Screening crystals that contain nitrogen for a specified density of states near the Fermi level

Among 9 crystals that contain nitrogen, we seek a density of states near the Fermi level of 0.477 states/eV per atom, allowing a deviation of 0.010 states/eV per atom. Calculations with PBE in SIESTA proceed one candidate at a time.

The following table gives, for every candidate, the volume per atom known from earlier calculations.

```
candidate,volume per atom (Å³)
TaMoN (P4/nmm),12.5
TaMoN2 (Pnnm),10.5
Al3AsN2 (P3m1),14.1
TaNb3N4 (Cmmm),10.9
B2SbN (R3m),12.4
Hf2TiCN2 (P-3m1),11.4
In5As4N (R3m),27.2
ZrNbCN (P4/mmm),11.9
NbCrN2 (Pmm2),9.6
```

The choice of the next candidate follows a trend seen in earlier results for crystals that contain nitrogen: a larger volume per atom mostly comes with a lower density of states near the Fermi level. For TaMoN2, our first candidate, the calculation yields 0.462 states/eV per atom. We are below the target and move to NbCrN2, whose volume per atom of 9.6 Å³ is smaller. This gives 0.476 states/eV per atom. With this crystal the search reaches its goal. It takes two runs in all.